**Adjusting pressure to set the volume per atom of HfTi2NiSi4 (Pm)**

The aim is to find the pressure at which the volume per atom of HfTi2NiSi4 (Pm) equals 13.74 Å³ to within 0.10 Å³. Calculations were performed with PET-OMat-S in UPET. Within this data set, the setting takes the values 0, 5, 10, 15 and 20 GPa only.

The search starts at 0 GPa, with a result of 15.36 Å³. The value obtained so far is too high, and pressure lowers the volume per atom. The search therefore moved to 5 GPa, where the result is 14.57 Å³. From a straight line through the previous two runs, the target is expected at about 10.3 GPa. The next run was therefore made at 10 GPa and gives 14.09 Å³. A straight line through the last two runs reaches the target at about 13.6 GPa. The nearest available setting is 15 GPa, which gives 13.69 Å³. This value lies within the tolerance of the target, and the search stops here.